# Setting the biaxial strain in the (100) plane to obtain a given density for FeNiB (Fmmm)

Calculations with MACE-MPA-0 in MACE locate the biaxial strain in the (100) plane at which the density of FeNiB (Fmmm) comes to 7.828 g/cm³, accepting a deviation of 0.007 g/cm³. We compute this quantity only at -1.5, -1, -0.5 and 0 %.

A first calculation at -1.5 % gives 7.923 g/cm³. So far the value is too high. The known trend that stretching a crystal usually lowers its density points toward -1 %, and the run there produces 7.876 g/cm³. Drawing a straight line through the two latest results places the target at about -0.49 %. At the nearest setting, -0.5 %, we find 7.828 g/cm³. This result lies within the tolerance, and the search ends.